### Reaching a wanted volume per atom in ZrSi2N4 (Pm): a scan of the strain along [100] under uniaxial stress

The question here is which strain along [100] under uniaxial stress brings the volume per atom of ZrSi2N4 (Pm) to 12.361 Å³ within 0.010 Å³. It is answered with PBE calculations in the unnamed code. At settings other than -2, -1, 0, +1 and +2 %, no runs could be done.

The first run, at 0 %, gives 12.435 Å³.

Up to this point the value was too high. It is known that stretching a crystal usually gives it more volume, so the search moved to −1 % and obtained 12.365 Å³. The difference from the target is within the tolerance, and the search was complete after two runs.